The question is simple to state: what pressure gives Ba2ZrTiO6 (P4/mmm) a density of 6.54 g/cm³, to within 0.03 g/cm³? Calculations with PBE in Quantum ESPRESSO 7.5 provide the answer. The settings at which I am able to carry out runs are 0, 4, 8 and 16 GPa.

A run at 0 GPa comes first, and it yields 6.01 g/cm³. My result is too low at this point. Since pressure raises the density, the next setting should be 4 GPa. It gives 6.16 g/cm³. From the last two runs, a straight line suggests about 14.1 GPa. I take 16 GPa, the nearest available setting, which gives 6.54 g/cm³. With this I have reached 6.54 g/cm³ within the tolerance, after three runs in all.

Here, in the order in which I made them, are all the runs discussed so far.

\begin{tabular}{lr}
\hline
pressure (GPa) & density (g/cm³) \\
\hline
0 & 6.01 \\
4 & 6.16 \\
16 & 6.54 \\
\hline
\end{tabular}